How to find the biaxial strain in the (001) plane that gives TiSi2O6 (C2) a wanted band gap

Using AM05+U in VASP, we calculate the band gap of TiSi2O6 (C2) at several settings of the biaxial strain in the (001) plane, looking for the one that gives 4.363 eV within 0.004 eV. Runs are available at -2.4, -1.6, -0.8 and 0 % and at no other settings.

Starting at 0 %, the calculation returns 4.336 eV. The value from the first run, made at the end of the range, is too low. The remaining settings all lie on one side, so -0.8 % comes next. It yields 4.365 eV. We are now close enough to the target of 4.363 eV, and the search is complete after two runs.